The task is to find which of 9 crystals of space group Fm-3m has a degree of spin polarisation near the Fermi level of 24.23 %, within 3.00 %. The degree of spin polarisation near the Fermi level is calculated with LDA in SIESTA 5.4.2, one candidate at a time. A word on the structures: they were relaxed with PBE before the calculations reported here. For every candidate the mean atomic mass is already known, and the table below lists it.

```
candidate  mean atomic mass (u)
Ba2CoMoO6                    53
HfCrF6                       43
CrMoSe6                      78
Sr2RuSnO6                    49
K2CoAgF6                     36
CrMoTe6                     114
Ba2FeMoO6                    52
K2InCoF6                     37
Ba2CaOsO6                    60
```

In earlier results for crystals of space group Fm-3m, the crystals whose mean atomic mass is higher mostly have a degree of spin polarisation near the Fermi level that is lower. This trend guides the choice. First we calculate Ba2CoMoO6, which gives 99.81 %. To bring the value down, we move to a higher mean atomic mass and take CrMoTe6, at 114 u. The calculation gives 25.07 %. This crystal is therefore the one we were looking for.